## Finding the biaxial strain in the (001) plane that gives ZnS (zinc blende) the wanted mean nearest-neighbour distance

Let's find which biaxial strain in the (001) plane brings the mean nearest-neighbour distance of ZnS (zinc blende) to 2.320 Å, within 0.001 Å. The calculations use PBEsol in VASP. The set of possible runs is limited to -3, -2, -1 and 0 %.

Starting at −2 %, the result is 2.309 Å.

The value so far is too low. We know that stretching a crystal usually moves its atoms apart, so the next setting should lie on the side that corrects this. That points to −1 %, which gives 2.314 Å.

If we draw a straight line through the last two runs, it reaches the target at about +0.2 %. The nearest setting we can use is 0 %, and that gives 2.320 Å.

That meets the target of 2.320 Å within the tolerance. The search took three runs in total.